**Maximum zone-centre phonon frequency without LO shift of RuAs2 (Pnnm) as a function of biaxial strain in the (001) plane**

The aim is to find the biaxial strain in the (001) plane for which RuAs2 (Pnnm) has a maximum zone-centre phonon frequency without LO shift of 287.8 cm⁻¹, to within 2.0 cm⁻¹. Calculations with SevenNet-l3i5+D3(BJ), carried out in SevenNet, serve this purpose. Calculations can be performed only at the following settings: 0, +1, +2 and +3 %.

At 0 %, the first run produces a value of 308.5 cm⁻¹. At the limit of the range the value obtained was higher than required. The search therefore moves inward to +1 %, for which the calculation gives 298.4 cm⁻¹. A linear estimate based on the last two results places the target near +2.0 %. The run is therefore made at +2 %, the closest available setting, and yields 287.0 cm⁻¹. This agrees with the target within the tolerance, so no further calculation is required.